For Al3Co (P4/mmm), the biaxial strain in the (001) plane is varied until the calculated minimum optical phonon frequency equals 101.31 cm⁻¹ within 0.50 cm⁻¹. All runs use PBEsol in VASP 6.6.1. Calculations are available only at the settings 0, +0.8, +1.6 and +2.4 %.

Starting at 0 %, the calculation produces 99.33 cm⁻¹.

The result of the first run, made at an end of the range, is too low. Only settings on one side are left, and +0.8 % comes next, giving 101.19 cm⁻¹.

This meets the target of 101.31 cm⁻¹ within the tolerance, and the search concludes after two runs.